Which of these 8 crystals of space group P3_221 reaches a band gap of 5.7 eV (within 0.2 eV)? We check one candidate after another with GLLB-SC calculations in GPAW 26.7.0. The structures used here come from an earlier relaxation with r2SCAN. For each candidate the mean atomic mass is already available:

| candidate | mean atomic mass (u) |
|---|---|
| HgTe | 164.09 |
| TiO2 | 26.62 |
| Te | 127.60 |
| HgSe | 139.78 |
| Se | 78.97 |
| HgS | 116.33 |
| SiO2 | 20.03 |
| S | 32.06 |

Among crystals of space group P3_221, a higher mean atomic mass has mostly gone together with a smaller band gap in earlier results, which helps guide the choice here. The first candidate is SiO2, and its band gap comes out as 9.9 eV. To bring the value down, we choose a crystal with a higher mean atomic mass, namely Se (78.97 u). The result is 1.8 eV. Since that falls short, we go for a lower mean atomic mass. TiO2, with a mean atomic mass of 26.62 u, gives 5.8 eV. This crystal meets the target of 5.7 eV within the tolerance, and the search ends.